We want to find the biaxial strain in the (0001) plane at which the density of Cd (hcp) reaches 8.350 g/cm³, within 0.020 g/cm³. To answer this, we run calculations with PBE in VASP 6.6.1. The calculations are possible at -2, -1, 0, +1 and +2 % and at no other setting.

At -2 %, our first run yields 8.445 g/cm³.

The current value is too high, and stretching a crystal usually lowers its density. The next setting is therefore -1 %. It returns 8.345 g/cm³.

This meets the target of 8.350 g/cm³ within the tolerance, and the search finishes after two runs.

By interpolation between the runs, the value of exactly 8.350 g/cm³ corresponds to about -1.05 %.